**Finding a given Young's modulus among crystals of space group C2/m**

The question is which of 9 crystals of space group C2/m has a Young's modulus of 94 GPa, within 8 GPa. The Young's modulus is calculated with PBEsol in the unnamed plane-wave code, one candidate at a time. Below is the volume per atom of each candidate, taken from earlier calculations.

| candidate | volume per atom (Å³) |
|---|---|
| TaNbAl6 | 15.617 |
| Mg4NiO5 | 9.240 |
| Mg2TaN3 | 10.336 |
| Ta4NbMo | 17.214 |
| Al2NiRh | 13.028 |
| Bi8TeSe3O8 | 18.646 |
| NiCuAg2Sn4 | 19.801 |
| LuGaO3 | 12.876 |
| TaCu5 | 12.502 |

The choice of candidates rests on earlier results for crystals of space group C2/m: those with a larger volume per atom mostly have a lower Young's modulus.

The search begins with TaNbAl6, whose Young's modulus is 261 GPa. The result is above the target, so I took NiCuAg2Sn4, with a larger volume per atom of 19.801 Å³. It gives 93 GPa. So this crystal is the one that was wanted, and no further candidates need to be checked.